The question: at which strain along [010] under uniaxial stress does the transverse strain of TiTaSiGe (Pmm2) reach 0.38 %, within 0.07 %? Calculations with PBEsol in VASP answer it. Only the settings -2, -1, +1 and +2 % are open to us.

The first run, at +2 %, gives -0.66 %. So far the value is too low. We know that a crystal that is stretched in one direction usually shrinks across it. The search therefore moves to +1 %. The result is -0.33 %. The last two runs define a straight line. That line hits the target at roughly -1.2 %. The run at -1 %, the nearest setting, gives 0.36 %. The result is close enough to 0.38 %. The search is complete after three runs.